This search looks among 13 crystals that contain tungsten for one whose longitudinal speed of sound equals 5.41 km/s, within 0.07 km/s. Candidates are calculated one after the other with PET-OMat-S in UPET.

The mean atomic mass of each candidate is already known and is listed below.

```
candidate,mean atomic mass (u)
W2Si3Ge (P2/m),87.43
W3Si5Ge (Fmm2),84.95
TaW3CN3 (P3m1),98.31
W3MoN4 (Pmn2_1),87.94
VWC (Pna2_1),82.26
WMoO6 (P6/mmm),46.97
Ta3WO8 (Cmmm),71.22
TiV2WO8 (C2/m),38.47
Fe2WMoO8 (P2),43.29
WMoSi2Ge2 (Amm2),80.20
VW2Si6 (Immm),65.24
TaCo6W (P-6m2),89.80
Co3Ir3W2 (Amm2),140.14
```

Previous results for crystals that contain tungsten point to a common trend, in which candidates with a higher mean atomic mass mostly have a lower longitudinal speed of sound. This trend is used to pick the next candidate.

For the first candidate, Fe2WMoO8, the calculation gives 5.59 km/s.

The result is above the target. The search therefore moves to a crystal with a higher mean atomic mass, WMoO6 (46.97 u), which gives 7.73 km/s.

The value for WMoO6 went in the wrong direction, despite what the mean atomic mass suggested. The mean atomic mass alone does not fix the result, so the search carries on. To bring the value down, the next candidate should have a higher mean atomic mass. The choice is Co3Ir3W2, at 140.14 u, which gives 5.41 km/s.

With this result inside the tolerance, the crystal is identified, and the workflow stops after three runs.